**Finding the pressure that gives Li2TaNbO6 (Fm-3m) a target mean nearest-neighbour distance**

At which pressure does the mean nearest-neighbour distance of Li2TaNbO6 (Fm-3m) reach 2.149 Å, within 0.002 Å? I answer this with MACE-MPA-0 calculations in MACE. I could only run the calculations at 0, 2.5, 5, 7.5 and 10 GPa.

The first run, at 7.5 GPa, gives 2.123 Å. Because pressure usually brings the atoms closer together and the current value is too low, the next setting to try is 2.5 GPa. It gives 2.140 Å. A linear estimate from the last two runs puts the target near -0.1 GPa, so I run at 0 GPa, the closest available setting. It gives 2.150 Å. That is close enough to the target of 2.149 Å, and the search ends here.

I collect the runs from this section in the following table, in chronological order.

<table>
<tr><th>pressure (GPa)</th><th>mean nearest-neighbour distance (Å)</th></tr>
<tr><td>7.5</td><td>2.123</td></tr>
<tr><td>2.5</td><td>2.140</td></tr>
<tr><td>0</td><td>2.150</td></tr>
</table>